### Matching a required density within a set of crystals that contain boron

Calculations with PBEsol in VASP 6.6.1 are used to find which of 12 crystals that contain boron has a density of 8.940 g/cm³, within 0.300 g/cm³. They are made for one candidate at a time.

For every candidate the mean atomic mass is already known, and the table below lists it.

| candidate | structure | mean atomic mass (u) |
|---|---|---|
| Ti3B | Fm-3m | 38.60 |
| NaB | rock salt | 16.90 |
| ZrB | zinc blende | 51.02 |
| KB3H8 | Cmcm | 6.63 |
| BPO4 | I-4 | 17.63 |
| BBi | rock salt | 109.89 |
| HfB | zinc blende | 94.65 |
| RhB2N3 | P-3m1 | 27.76 |
| BN | NiAs type | 12.41 |
| BN | P4/mmm | 12.41 |
| Al6InTlB2BiN9 | P1 | 41.89 |
| TiB | zinc blende | 29.34 |

Within crystals that contain boron, earlier results show a higher mean atomic mass mostly paired with a higher density, and this is what guides the choice here.

The first candidate is ZrB, whose density comes out as 4.701 g/cm³. The result lies below the target. We therefore turn to a crystal with a higher mean atomic mass, namely HfB (94.65 u), and obtain 8.997 g/cm³. Since the result is within the tolerance, the search has found its crystal.